Which of 9 crystals that contain antimony has a density of 10.0 g/cm³, within 0.2 g/cm³? We calculate density for one candidate at a time, at the PBE level with VASP.

The table below lists the known mean atomic mass of every candidate.

```
candidate    structure  mean atomic mass (u)
TaSbN2O           Fmmm                  69.3
AlGaBiSb          Pmm2                 106.9
InAg2Sb           Pmma                 113.1
Sb4Te3Se3         C2/m                 110.7
Si5GeSb8            Cc                  84.8
NiOs3Sb3As5         Pm                 114.1
K2Sn2SbAs         P3m1                  85.4
In2SbAs         Pmn2_1                 106.6
GaIn5SbAs4P         Pm                  91.4
```

Within crystals that contain antimony, previous results link a higher mean atomic mass mostly to a higher density. The next candidate is chosen with this in mind.

Starting with TaSbN2O yields 8.7 g/cm³.

A higher mean atomic mass is needed, and Si5GeSb8 (84.8 u) is calculated next, returning 4.6 g/cm³.

Against expectation, Si5GeSb8 moves the result away from the target, so more than mean atomic mass is at work. The search proceeds. Since the value is too low, NiOs3Sb3As5 is tried next, having a higher mean atomic mass of 114.1 u. It yields 10.0 g/cm³.

The result matches the target of 10.0 g/cm³, so this crystal is the one sought.